Among crystals of space group P31c, a crystal with the wanted maximum zone-centre phonon frequency without LO shift

We want to find which of 9 crystals of space group P31c has a maximum zone-centre phonon frequency without LO shift of 216.22 cm⁻¹, within 20.00 cm⁻¹. We calculate the maximum zone-centre phonon frequency without LO shift for one candidate at a time with PBEsol in the unnamed plane-wave code.

Before the search, we collect the known mean atomic mass of every candidate in a table.

```
candidate  mean atomic mass (u)
Si3P4                        30
Ge3Sb4                      101
Si3As4                       55
Sn3N4                        59
Ge3As4                       74
Ge3P4                        49
Ge3N4                        39
Si3N4                        20
Si3Sb4                       82
```

Earlier results show a trend for crystals of space group P31c. When their mean atomic mass is higher, their maximum zone-centre phonon frequency without LO shift is mostly lower, so I let this guide the choice. Our first calculation treats Si3Sb4 and gives a maximum zone-centre phonon frequency without LO shift of 339.96 cm⁻¹. This is above the target, so we pick a crystal with a higher mean atomic mass next: Ge3Sb4, with a mean atomic mass of 101 u. It gives 208.35 cm⁻¹. That is close enough to 216.22 cm⁻¹, and the search ends with this crystal.